### Biaxial strain in the (110) plane and the mean nearest-neighbour distance of Al4Co3Rh (Im-3m): locating a target value

Find the biaxial strain in the (110) plane for which the mean nearest-neighbour distance of Al4Co3Rh (Im-3m) equals 2.427 Å, within 0.003 Å. The calculations use PET-OMAD-S and run in UPET. The runs can be done at -2.25, -1.5, -0.75 and 0 %. No other settings are possible.

We start at 0 %. The result is 2.483 Å. The value so far is too high. We know that stretching a crystal usually moves its atoms apart. So the next setting is -0.75 %, on the side this points to. It gives 2.464 Å. A linear estimate from the last two runs gives about -2.21 %. The nearest available setting is -2.25 %. There we get 2.427 Å. The target of 2.427 Å is reached within the tolerance. The search ends after three runs.